The effective hole mass across crystals of three elements and the search for a target value

We search 14 crystals of three elements for an effective hole mass of 1.0 mₑ. The tolerance is 0.1 mₑ. Candidates are calculated one at a time with r2SCAN in VASP.

The following table lists the band gap of the candidates. All values come from earlier calculations.

```
candidate     structure  band gap (eV)
Cu7AgO4            C2/m            0.7
LiCuCl2            R-3m            2.5
Al3GaSb4             Cc            1.1
MgHgS2             R-3m            1.9
Mg2AsP7              P1            0.7
SrTiO3         P6_3/mmc            2.3
BaPdTe           I4_1md            0.5
TiRuTe     half-Heusler            1.0
ZnPbS2            P-4m2            0.9
YCuS2              R-3m            2.1
GaTlS2             I222            1.0
K2TeCl6          P2_1/c            3.0
Al3InAs4          P-43m            1.9
NaInO2            I-42d            1.9
```

The trend holds within crystals of three elements. Earlier results link a larger band gap to a larger effective hole mass in most cases. So the band gap guides the choice.

The search begins with SrTiO3, which gives 1.5 mₑ. Too high. The next choice is MgHgS2, whose band gap is smaller, at 1.9 eV. Its result is 1.1 mₑ. The target was 1.0 mₑ. This crystal meets it, so the search stops here.